The aim was to find the biaxial strain in the (001) plane at which the strain normal to the plane of Ni2SiGe (Pmc2_1) came to -1.43 %, within 0.30 %. The runs used PBEsol in the unnamed plane-wave code. Only a fixed set of settings was available for the simulations: -3, -1.5, +1.5 and +3 %.

The first run, at +3 %, gave -2.56 %. The value so far was too low. Since a crystal that is stretched in a plane usually gets thinner across it, the next run used -1.5 %, which gave 1.84 %. Fitting a straight line to the last two runs gave an estimate of about +1.8 %. The closest available setting was +1.5 %, and it yielded -1.27 %. That was close enough to -1.43 %, and the search ended after three runs.